At which biaxial strain in the (0001) plane does the minimum direct gap of Si5GeN8 (R-3m) reach 3.99 eV, within 0.02 eV? This is answered here by calculations with mBJ in VASP. Before these calculations, the structures had been relaxed with another method, PBEsol. Keep in mind that runs exist only for -1.5, -0.75, 0, +0.75 and +1.5 %, so the answer must be one of these settings.

We begin at −0.75 %, where the calculation gives 3.94 eV.

Too low so far. A second point is needed to see the direction, and the run at −1.5 % gives 4.02 eV. No available setting meets the target. Of the neighbouring settings −1.5 % and −0.75 %, whose results bracket 3.99 eV, neither is close enough, and −1.5 % comes nearest with 4.02 eV. Linear interpolation between them puts the target at about −1.22 %.